Here is the search for a volume per atom of 14.033 Å³, within 0.300 Å³, among 13 crystals that contain yttrium. The volume per atom was calculated for one candidate at a time, with LAK in VASP. The table below lists each candidate together with its mean atomic mass, known beforehand.

```
candidate  structure  mean atomic mass (u)
Y3Al2InN6       P31m                  43.3
Y2SeO2         P-3m1                  57.8
YSb        rock salt                 105.3
YNiSi3          Cmmm                  46.4
Y3Al2BN6        P3m1                  34.6
YSi2          P6/mmm                  48.4
YScN2         P4/mmm                  40.5
YAl2GaN4          Cm                  33.6
KYTi2O6         Amm2                  32.0
Y2O3          P6/mmm                  45.2
LuYAl2O6      P4/mmm                  41.4
La2YAlO6       Fm-3m                  49.0
KYHf2O6         Amm2                  58.1
```

Within crystals that contain yttrium, earlier results point to a larger volume per atom for those with a higher mean atomic mass in most cases, so I used that as a guide.

For YSb, the first candidate, the volume per atom came out as 31.097 Å³. That is too high, so the next candidate had a lower mean atomic mass: Y2O3, at 45.2 u. It gave 18.974 Å³. Since the result is above the target, I picked KYTi2O6, whose mean atomic mass is lower, at 32.0 u. It came out at 11.993 Å³. Fitting a straight line to the last two results gives a mean atomic mass of 35.9 u or so for the target. Among the rest, Y3Al2BN6 is closest at 34.6 u, and its value came to 13.894 Å³. This crystal fits the target, so no further candidates needed checking.